Finding the biaxial strain in the (001) plane that gives Sr2HfSnO6 (C2/m) a set minimum direct gap

VASP calculations with PBE guide the search. The target is a minimum direct gap of 3.779 eV for Sr2HfSnO6 (C2/m), within 0.020 eV. We vary the biaxial strain in the (001) plane. We restrict the search to the settings we can compute, which are -1, 0, +1 and +2 %.

At 0 % the calculation gives 3.908 eV. Too high. To find the direction we need a second point. At -1 % the result is 4.024 eV. We draw a straight line through the last two results. It hits the target near +1.1 %. We run at +1 %, the closest setting, and get 3.775 eV. That is close enough to 3.779 eV, and we stop here after three runs.